What thickness of a hydrogen-capped film with (110) faces brings the electron affinity of Si (diamond) to 3.299 eV? We accept anything within 0.040 eV and find it with SCAN calculations in GPAW 26.7.0. Keep in mind that runs are possible only at 3.8, 5.8, 7.7 and 9.6 Å, and at no other setting.

The first run is at 9.6 Å, and it gives 3.586 eV. Since the first run sat at one end of the range and its value was already too high, there is only one direction left to go. So we move to 5.8 Å, which gives 3.299 eV. This result is close enough to the target of 3.299 eV, which ends the search.